So, for SrTiO3 (cubic perovskite), we're looking for the biaxial strain in the (001) plane where the density comes out at 4.692 g/cm³, within 0.020 g/cm³. Each run is a PBE calculation in the unnamed code. Before guessing, remember that the setting can only be 0, +1.5, +3 and +4.5 %, because those are the runs we are able to do.

First we try 0 %, which gives 4.995 g/cm³. So far the result is too high. We know that stretching a crystal usually lowers its density. That points us to +1.5 %, which comes out at 4.892 g/cm³.

A linear estimate from the last two runs points to about +4.4 %. Taking the nearest available setting, +4.5 %, we get 4.687 g/cm³. That is within the tolerance, so we stop.